Finding a crystal with a chosen bulk modulus among crystals that contain boron

A bulk modulus of 82.20 GPa, to within 6.00 GPa, is sought among 10 crystals that contain boron. Each candidate in turn is calculated with PET-OMAD-S in UPET 0.3.1. The table below gives the mean nearest-neighbour distance of each candidate, taken from earlier calculations.

\begin{tabular}{lrr}
\hline
candidate & structure & mean nearest-neighbour distance (Å) \\
\hline
B12Bi2SbAs3P6 & Pm & 2.03 \\
B2SbAs & R3m & 2.12 \\
InB5P6 & Cm & 2.00 \\
YIn2BN4 & I4/mmm & 1.87 \\
AlIn2BSb4 & Cm & 2.52 \\
VMo2B6 & R-3m & 1.93 \\
Sc6SnB2Sb & P4/mmm & 2.48 \\
Si2BP & I-42d & 2.08 \\
Nb3BC & Pmc2\_1 & 2.16 \\
Hf3TiB8 & P6/mmm & 2.01 \\
\hline
\end{tabular}

In earlier results for crystals that contain boron, a lower bulk modulus was mostly found where the mean nearest-neighbour distance was larger. This relation, limited to crystals that contain boron, is used to select candidates. The first candidate is B2SbAs, with a bulk modulus of 113.28 GPa. The value is too high. A crystal with a larger mean nearest-neighbour distance is taken next, Nb3BC (2.16 Å), and gives 242.85 GPa. This goes against the rule of thumb: Nb3BC lies further from the target, showing that mean nearest-neighbour distance is not the whole story. The search goes on. Since the result exceeds the target, AlIn2BSb4 is chosen next for its larger mean nearest-neighbour distance of 2.52 Å. Its value is 51.48 GPa. Joining the last two results by a straight line gives a mean nearest-neighbour distance of about 2.46 Å for the target. Sc6SnB2Sb, with 2.48 Å, is the closest of those remaining and gives 86.02 GPa. The crystal sought has therefore been found, after four runs.